### The minimum direct gap of KTaO3 (cubic perovskite) and the biaxial strain in the (001) plane needed to hit the target

My goal was a minimum direct gap of 2.69 eV for KTaO3 (cubic perovskite), within 0.01 eV, by adjusting the biaxial strain in the (001) plane. I did the calculations in Quantum ESPRESSO at the PBEsol level. Any run I do has to be at one of -0.75, 0, +0.75 and +1.5 %, as no other settings are possible.

At 0 %, the first result was 2.76 eV. That is too high, and from one run I couldn't tell which way to go, so I tried +1.5 % next. It gave 2.69 eV. This is close enough to 2.69 eV, and the search ended with that run.